**Search among crystals of space group I-42m for a target band gap**

This report covers a search among 12 crystals of space group I-42m for a band gap of 2.08 eV within 0.10 eV. Each candidate is calculated separately with PBEsol in GPAW.

Table of formation energies for all candidates, taken from earlier calculations:

```
candidate,formation energy (eV/atom)
AlIn3P4,-0.31
ZrHf2GeO8,-3.10
MgCd2HgSe4,-0.64
K2AlInTe4,-0.71
Tl2FeGeTe4,-0.06
CdCu2SnSe4,-0.34
Mg2InAgSe4,-0.79
MnIn2AgSe4,-0.31
Cu3SbTe4,-0.02
TlAg2PS4,-0.26
Li3SbS4,-0.85
LiMg2AlSe4,-1.13
```

The choice of candidates follows a trend seen earlier for crystals of space group I-42m. Where the formation energy is higher, the band gap is mostly smaller. Run 1: K2AlInTe4, 1.23 eV. Too low. Moving to a lower formation energy, LiMg2AlSe4 (-1.13 eV/atom) is calculated and yields 2.73 eV. Fitting a straight line to the last two results gives a formation energy near -0.95 eV/atom. Li3SbS4, with -0.85 eV/atom, is closest among those left and returns 2.10 eV. The search ends here with this crystal. Total: three runs.